# A target formation energy in crystals that contain magnesium

So we have 15 crystals that contain magnesium to pick from. Target formation energy: −1.24 eV/atom, tolerance 0.07 eV/atom. Calculations are PBE in VASP, one crystal at a time. Each candidate has a known mean nearest-neighbour distance from earlier calculations. They are listed below.

```
candidate,structure,mean nearest-neighbour distance (Å)
Mg6Te5Se,P31m,2.73
MgCdS2,R3m,2.50
MgHgW2O8,P2,1.91
Mg3ZnS4,Pm-3m,2.60
MgCdWMoO8,P2,1.90
Mg2Sn3O5,R3m,2.12
Mg4CdS5,R3m,2.47
BaSr2MgSi2O8,P-3m1,1.87
Mg4SnPbO8,F-43m,2.06
Mg2ZnO3,Immm,2.12
MgCd2O3,Imm2,2.07
MgZn2CdTe4,Pm,2.71
Mg4HfSi2SnN8,P1,1.92
Ca4Mg3Ge4Pb,P-43m,2.95
Mg3HgGe2Se8,C2,2.47
```

Earlier results for crystals that contain magnesium show a pattern. Those with a larger mean nearest-neighbour distance mostly have a higher formation energy. We use that to pick the next candidate.

1. Start with MgHgW2O8. It comes out at −1.96 eV/atom.
2. That's below the target. We go for a larger mean nearest-neighbour distance: Mg2Sn3O5, with 2.12 Å. Result: −1.57 eV/atom.
3. Below target. Next is Mg4CdS5, whose mean nearest-neighbour distance is larger, at 2.47 Å. We get −1.26 eV/atom.

That does it. The value for Mg4CdS5 is −1.26 eV/atom, within range of −1.24 eV/atom.